The aim was to find, among 9 point defects in crystals that contain tin, one whose maximum gap near the Fermi level is 1.8 eV to within 0.1 eV. I used GFN1-xTB in tblite and calculated one candidate at a time.

The following table shows, for every candidate, the change in volume per atom known from earlier calculations.

| candidate | crystal structure | defect | change in volume (%) |
|---|---|---|---|
| Si7Ge8Sn | Cm | Al-doped, cell of 32 atoms | 0.40 |
| Si3SnC4 | P3m1 | Sb-doped, −1.5% biaxial strain in the (0001) plane, cell of 32 atoms | 1.50 |
| Si4SnC5 | P3m1 | 8.33% Ga | 1.25 |
| Si5Ge6Sn | C2 | Sb-doped, cell of 48 atoms | -0.03 |
| Si6SnC7 | R3m | 4.76% N | -0.52 |
| Si5SnC6 | P3m1 | 5% Ga | 0.77 |
| Si7SnC8 | Cm | 7.14% Bi | 2.23 |
| Si4Ge5Sn | Imm2 | As-doped, cell of 30 atoms | -0.95 |
| Si11Sn | Cm | As-doped, cell of 36 atoms | -0.52 |

Among point defects in crystals that contain tin, earlier results show that those with a larger change in volume per atom mostly have a larger maximum gap near the Fermi level. I used this to guide the choice. I started with Si6SnC7 with 4.76% N, which gives 1.5 eV. The result lies below the target, so the next candidate was Sb-doped Si5Ge6Sn, with a larger change in volume per atom of -0.03 %. Its result is 0.3 eV. Here the result for Sb-doped Si5Ge6Sn went against the rule of thumb, away from the target. Since the change in volume per atom does not settle it, the search continues. Since the result is too low, the next candidate has a larger change in volume per atom. I chose Si7SnC8 with 7.14% Bi (2.23 %), which gives 1.8 eV. This crystal meets the target of 1.8 eV, and I ended the search here.